## Target longitudinal speed of sound: a search among crystals of space group Cmmm that contain ruthenium

Which of these 11 crystals of space group Cmmm that contain ruthenium has a longitudinal speed of sound of 5.585 km/s, to within 0.060 km/s? We find out by calculating candidates one after another with SevenNet-0 in SevenNet.

Here is the mean nearest-neighbour distance of each candidate, taken from earlier calculations:

| candidate | mean nearest-neighbour distance (Å) |
|---|---|
| Ta2IrRuO8 | 2.009 |
| Al4Co2PtRu | 2.526 |
| YRu2ReSi2 | 2.570 |
| Nb2CuRu | 2.781 |
| Al6CoNiRu4 | 2.542 |
| Sr3TiRu2O9 | 2.129 |
| IrRuO4 | 1.973 |
| Ni2PtRu3 | 2.587 |
| CoNiRu2Si4 | 2.485 |
| Ni3RuSi8 | 2.363 |
| Nb2IrRuO8 | 2.029 |

Earlier results for crystals of space group Cmmm that contain ruthenium show that a larger mean nearest-neighbour distance mostly goes with a lower longitudinal speed of sound. We use that to guide the choice.

1. The first candidate is Ni2PtRu3, and its longitudinal speed of sound comes out at 4.736 km/s.
2. Too low. Next is Sr3TiRu2O9, whose mean nearest-neighbour distance is smaller at 2.129 Å, and it gives 6.459 km/s.
3. A linear estimate from the last two points lands at about 2.361 Å for mean nearest-neighbour distance. The closest remaining candidate is Ni3RuSi8 (2.363 Å), which gives 5.604 km/s.

The search is done, since this crystal is the match. Total: three runs.